The volume per atom of CaSn3 (Cu3Au type) depends on the biaxial strain in the (110) plane, and AM05 runs in VASP are used to find where it reaches 25.8 Å³, within 0.1 Å³. The workflow accepts -3, -1.5, 0, +1.5 and +3 % as settings and no others.

At +1.5 %, the first run yields 26.4 Å³. −1.5 % is chosen next because the value is too high and stretching a crystal usually gives it more volume. The calculation returns 25.3 Å³.

A straight line through the last two runs reaches the target at about −0.1 %. The nearest available setting is 0 %, which gives 25.8 Å³. With this result inside the tolerance, the workflow finishes after three runs.